Out of 9 crystals that contain strontium, we want the one with an elastic constant C13 of 75.74 GPa, give or take 3.00 GPa. Each candidate gets its own MACE-MPA-0 run in MACE 0.3.16. Each candidate has a known formation energy from earlier calculations. They are listed below.

| candidate | formation energy (eV/atom) |
|---|---|
| SrPI (I4mm) | −0.793 |
| BaSr2Ti3O9 (P-3m1) | −3.267 |
| SrCeO3 (P3m1) | −3.269 |
| SrCaNb2O6 (P4/mmm) | −2.859 |
| SrZrCO (P3m1) | −1.494 |
| SrGe4 (I4/mmm) | −0.211 |
| Sr2GaSbO6 (P4/mmm) | −2.335 |
| SrMgCuBi2 (P3m1) | −0.326 |
| Sr3Zr2SnO9 (P4/mmm) | −3.013 |

In crystals that contain strontium, earlier results link the two the other way round. A higher formation energy mostly means a lower elastic constant C13. We let that steer the choice.

We start with Sr2GaSbO6. Its elastic constant C13 comes out at 80.72 GPa.

Above target. Next is SrZrCO, whose formation energy is higher, at −1.494 eV/atom. We get 73.37 GPa.

That is close enough to 75.74 GPa. We are done after two runs.